The workflow varies the pressure for ReB2 (P6_3/mmc). It stops when the calculated density is within 0.01 g/cm³ of 13.11 g/cm³. All runs use LDA in SIESTA 5.4.2. Calculations are restricted to the settings 0, 2, 4 and 8 GPa.

A first calculation is made at 0 GPa. It returns 12.97 g/cm³. The current value is too low. It is known that pressure raises the density. The search therefore moves to 2 GPa, which gives 13.04 g/cm³. A straight line through the last two runs reaches the target at about 4.0 GPa. The nearest available setting is 4 GPa. The run at 4 GPa gives 13.11 g/cm³. This meets the tolerance. The workflow ends the search.